For CoPdO2 (R-3m), the thickness of a film with (11-20) faces required to bring the density of states near the Fermi level to 0.49 states/eV per atom, within 0.02 states/eV per atom, was established by a series of LDA calculations with Quantum ESPRESSO. The available settings are restricted to 4.2, 5.6, 7 and 8.4 Å.

A first run at 4.2 Å gave 0.84 states/eV per atom. The first run sat at the edge of the available settings and exceeded the target. The search therefore moved inward to 5.6 Å, where the result was 0.66 states/eV per atom. The last step went in the right direction but not far enough, so 7 Å was tried next. It gave 0.55 states/eV per atom. The direction of the last step was correct, but a larger change was needed. At 8.4 Å, a value of 0.50 states/eV per atom was found. This result agrees with the target within the tolerance, so that no further runs were required.